Calculations with MS2, run in VASP, are used here to find which of 15 crystals that contain aluminium has a minimum direct gap of 1.124 eV, within a tolerance of 0.100 eV, testing one candidate at a time. Before these calculations, each structure was relaxed with another method, PBE. Each candidate comes with a known mean atomic mass, as listed here.

```
candidate           mean atomic mass (u)
TaAlO4 (I4_1/a)                       45
AlIn3O6 (R3)                          47
Al2GaInO6 (Cm)                        33
GaAlN2 (P3m1)                         31
Sc2AlBiO6 (R3)                        42
AlGaIn2P4 (P3m1)                      56
Sc4Al2GaN7 (I4mm)                     29
LuAlO3 (I4/mcm)                       50
AlGaIn2N4 (P3m1)                      48
Al7BN8 (P3m1)                         19
MgZrAl2O6 (R32)                       27
HfAlN2F (P-6m2)                       50
YAlO3 (I4/mcm)                        33
BeAl2O4 (Pnma)                        18
Ba2TaAlO6 (P4/mmm)                    58
```

Previous results for crystals that contain aluminium point to a pattern. Those with a higher mean atomic mass tend to have a smaller minimum direct gap, and this pattern steers the search. For Al2GaInO6, tried first, the minimum direct gap is 2.377 eV. Too high, so we move to a higher mean atomic mass. The choice is Sc2AlBiO6, whose mean atomic mass is 42 u, and its result is 2.661 eV. Against expectation, the result for Sc2AlBiO6 is further from the target than before. The mean atomic mass is only part of the story, and the search proceeds. To bring the value down toward the target, we take AlGaIn2P4, with a higher mean atomic mass of 56 u. Its result is 1.087 eV. That result lies within the tolerance, which makes this crystal the one being sought. The search ends after three runs.